### Screening films that contain silicon for a target ionisation energy

Sequential PBE calculations in SIESTA 5.4.2 are used to identify, among 13 films that contain silicon, a crystal with an ionisation energy of 8.296 eV within 0.100 eV.

Previously calculated band gaps for all candidates are as follows.

```
candidate          crystal structure              film  band gap (eV)
SiO2(001)                     rutile             4.0 Å          1.784
TiSiC2(10-10)                 P6_3mc            13.8 Å          0.310
SiSn(001)                       Pmma  12.2 Å, H-capped          0.303
Si2Ge3Sn(100)                  I-4m2   4.0 Å, H-capped          1.441
SiGe2Sn(11-20)                   R3m   8.4 Å, H-capped          1.043
ZrSiN2O(010)                      Cc            11.5 Å          2.525
SiGeO4(110)                   C222_1            10.2 Å          3.906
SiC(10-10)                  wurtzite   5.4 Å, H-capped          3.468
MgSiO3(11-20)                    R-3             4.8 Å          3.625
Si2GeSn(11-20)                   R3m   6.2 Å, H-capped          1.488
Zr2SiSnO8(100)                 I-4m2             6.8 Å          2.316
Si4Ge2SnC3(11-20)                R3m             3.5 Å          0.575
Li2CdSiGe2(11-20)                R3m             4.3 Å          0.484
```

For films that contain silicon, a higher ionisation energy is mostly found together with a larger band gap, according to earlier results. Candidates are chosen accordingly.

Initial candidate: TiSiC2(10-10), with 3.016 eV.

The value falls short of the target. SiGeO4(110), whose band gap is larger at 3.906 eV, is calculated next. It gives 8.298 eV.

This crystal is therefore identified as the one sought, and no further candidates are examined.